Using VASP with AK13, minimum direct gap is calculated candidate by candidate to find which of 12 crystals of two elements reaches 4.04 eV within 0.10 eV. The structures used here come from relaxations with r2SCAN. The mean atomic mass of each candidate is already known and listed below.

| candidate | mean atomic mass (u) |
|---|---|
| SiC (P6_3mc) | 20 |
| Si7C (Pmm2) | 26 |
| ZnS (zinc blende) | 49 |
| Ga2S3 (Cc) | 47 |
| ZnS (P6_3mc) | 49 |
| SiGe (zinc blende) | 50 |
| HgS (R3m) | 116 |
| SiC (P4_2/mnm) | 20 |
| SiC (R3m) | 20 |
| BaAs (P-6m2) | 106 |
| Si7Ge (Pmm2) | 34 |
| ZnS (R3m) | 49 |

Among crystals of two elements, a higher mean atomic mass has mostly gone with a smaller minimum direct gap in earlier results. The choice of candidates follows this trend.

For ZnS (zinc blende), the first candidate, the calculated minimum direct gap is 3.73 eV. Next is Ga2S3, whose mean atomic mass of 47 u is lower. Its result is 3.05 eV. This departure for Ga2S3 shows that mean atomic mass does not fully determine the outcome. We continue with the remaining candidates. A lower mean atomic mass is needed, and Si7C (26 u) is calculated next, returning 0.35 eV. Against expectation, Si7C moves the result away from the target, so more than mean atomic mass is at work. The search proceeds. Since the value is too low, SiC (P6_3mc) is tried next, having a lower mean atomic mass of 20 u. It yields 4.12 eV. With this, the crystal sought is found after four runs.